**Tuning the density of Rb5PI2 (P4/mmm) by pressure**

Here we look for the pressure at which the density of Rb5PI2 (P4/mmm) equals 3.024 g/cm³, within 0.030 g/cm³, based on PBE+D3 calculations in SIESTA. Runs are available only at the following settings: 0, 0.5, 1 and 2 GPa.

The search starts at 0 GPa, which gives 2.749 g/cm³. Going to 0.5 GPa is the natural next step, because the value is too low and pressure raises the density. The run at 0.5 GPa gives 2.907 g/cm³. The last two runs, joined by a straight line, give an estimate of about 0.87 GPa. The next run therefore goes to 1 GPa, the nearest available setting, giving 3.038 g/cm³. That is within the tolerance, so the search ends here.